**Screening single layers for a given electron affinity**

Among 12 single layers, the search looks for an electron affinity of 6.3 eV, allowing 0.1 eV. Each candidate is calculated separately with PBEsol+SOC in GPAW 26.7.0. All calculations start from structures relaxed earlier with PBEsol. The table lists the band gap of every candidate, taken from earlier calculations.

| candidate | band gap (eV) |
|---|---|
| AlBAs2 | 1.44 |
| HfSnS4 | 0.18 |
| ZrCl2 | 0.98 |
| Zr3Cl4F2 | 1.10 |
| AlBP2 | 1.63 |
| Al2PBr | 0.45 |
| AlGaPBr | 0.42 |
| ZrF2 | 1.54 |
| Ti2SeS3 | 0.32 |
| AlBSb2 | 0.67 |
| Zr3ClF5 | 1.40 |
| Zr3Cl2F4 | 1.26 |

Among single layers, a larger band gap has mostly gone with a smaller electron affinity in earlier results. The search uses this as a guide. The search starts with ZrCl2, which gives 3.0 eV. Too low. A crystal with a smaller band gap is chosen, HfSnS4 (0.18 eV), and gives 6.3 eV. This crystal is the one sought, and the search stops after two runs.